Goal: find which of 12 crystals of four elements has an effective hole mass of 2.06 mₑ, within 0.07 mₑ. We calculate the effective hole mass one candidate at a time with PBE in CP2K. Before these calculations, all structures had been relaxed with r2SCAN. Below is the band gap per candidate, as found in earlier calculations.

```
candidate	structure	band gap (eV)
Hf2SnPbO6	Amm2	2.3
SiGeSnS6	Cc	1.8
RbTiCuN2	P-4m2	0.8
Ti2SnPb3O9	Cm	2.2
Sr2ScNbO6	P4/mmm	0.8
KTiTlF6	P3m1	3.7
TaAu3Te2S2	Cmm2	0.7
La2ScAlO6	P4/mmm	2.8
HfSi2GeO8	Pmmm	1.8
Ge4SnTe4Se	Cm	0.5
RbScHf2O6	Amm2	3.4
Si2GeSnO8	P3	3.6
```

Earlier work on crystals of four elements suggests a rule of thumb: where the band gap is larger, the effective hole mass is mostly larger too. We follow it here. Run 1 is La2ScAlO6, and the effective hole mass comes out as 0.77 mₑ. That falls short. Trying a larger band gap with KTiTlF6 (3.7 eV) gives 2.02 mₑ. That matches 2.06 mₑ within the tolerance, so this is our crystal.